### Search over biaxial strain in the (001) plane for a target density in ZrCuSi2 (P4/nmm)

For ZrCuSi2 (P4/nmm), we searched for the biaxial strain in the (001) plane at which the density equals 5.71 g/cm³ to within 0.01 g/cm³, using PET-MAD-S 1.6 as implemented in UPET. Only the settings -3, -2, -1 and 0 % are accessible in these calculations.

A first run at 0 % gives 5.65 g/cm³. Our value is too low. We know that stretching a crystal usually lowers its density, so the next setting to try is -2 %, and it yields 5.78 g/cm³. A straight line through the last two runs reaches the target at about -0.9 %. The nearest available setting is -1 %, which gives 5.71 g/cm³. This value is close enough to the target of 5.71 g/cm³, and no further runs are needed.